# Screening of crystals of three elements by minimum direct gap

To find a minimum direct gap of 6.0 eV within 0.2 eV among 11 crystals of three elements, the candidates are calculated one by one with HSE06 in the unnamed code. Before these calculations, all structures were relaxed with PBEsol. The table below lists each candidate together with its mean atomic mass, which is known beforehand.

```
candidate	mean atomic mass (u)
AlGaO3 (R3c)	28.94
MgZn3Se4 (P3m1)	67.04
In4Sb3As (P-43m)	112.44
Sc6GaN7 (C2/m)	31.25
MgGeN2 (P3m1)	31.24
CsNa3S2 (C2/m)	44.33
GaIn2P3 (Imm2)	65.38
NaInTe2 (I4/mcm)	98.25
TiSiO4 (F-43m)	23.32
In2CS (P3m1)	68.43
B2SbN3 (C2/m)	30.90
```

Among crystals of three elements, a higher mean atomic mass mostly goes with a smaller value of minimum direct gap, according to earlier results. The search makes use of this.

The first candidate is NaInTe2, with a minimum direct gap of 1.5 eV. Because the result is too low, AlGaO3 is calculated next. Its mean atomic mass of 28.94 u is lower, and it yields 5.9 eV. This crystal matches the target 6.0 eV, so the search stops here after two runs.